For InPO4 (Pnma), I want to know at which strain along [010] under uniaxial stress the minimum direct gap equals 2.986 eV to within 0.010 eV. I run CP2K with LDA at a series of settings to find out. Runs are possible only at -2.4, -1.2, 0, +1.2 and +2.4 %, so the answer has to come from these settings.

At -1.2 % I get 3.122 eV. This is too high. One run does not tell me which direction to go, so I made a second run at +1.2 %, which gives 2.986 eV. This meets the target within the tolerance, so I concluded the search after two runs.